There are 15 films that contain niobium to choose from. We want one with a density of states near the Fermi level of 0.33 states/eV per atom, give or take 0.02 states/eV per atom. Each candidate is calculated in turn with PBEsol in VASP. Past calculations have worked out the mean nearest-neighbour distance for each of these crystals. The table below collects them.

| candidate | crystal structure | film | mean nearest-neighbour distance (Å) |
|---|---|---|---|
| Nb2WMo2(0001) | R-3m | 13.8 Å | 2.6614 |
| NbS2(100) | rutile | 12.0 Å | 2.3665 |
| NbO2(100) | C2/m | 18.4 Å | 1.9180 |
| ScNbC2(11-20) | R-3m | 7.9 Å | 2.1546 |
| HfNbC2(110) | P4/mmm | 9.1 Å | 2.1869 |
| TiNbC2(10-10) | R-3m | 3.6 Å | 2.0481 |
| TiNbSi4(001) | C2/m | 7.2 Å | 2.4605 |
| TiNbGe2(010) | Cmmm | 4.7 Å | 2.6058 |
| NbWSi2Ge2(100) | – | 8 Å, Ge at the surface | 2.6094 |
| TaNbN2(100) | Imm2 | 7.3 Å | 2.1301 |
| NbMoAs2(11-20) | P-6m2 | 7.9 Å | 2.5128 |
| Ta2Nb2Mo2C3(001) | C2/m | 20.9 Å | 2.1338 |
| TiNbCN(110) | P4/mmm | 8.7 Å | 2.0755 |
| NbW2Mo2(010) | Fmmm | 6.7 Å | 2.6882 |
| NbMo2(10-10) | P-3m1 | 11.6 Å | 2.6138 |

Earlier results give a useful hint, at least for films that contain niobium. The mean nearest-neighbour distances and densities of states near the Fermi level mostly move together. So a candidate with a larger mean nearest-neighbour distance likely has a higher density of states near the Fermi level.

1. For NbS2(100), the first candidate, the density of states near the Fermi level is 0.73 states/eV per atom.
2. To bring the value down, we need a smaller mean nearest-neighbour distance. NbO2(100) has 1.9180 Å and gives 0.34 states/eV per atom.

This is the crystal the search was looking for.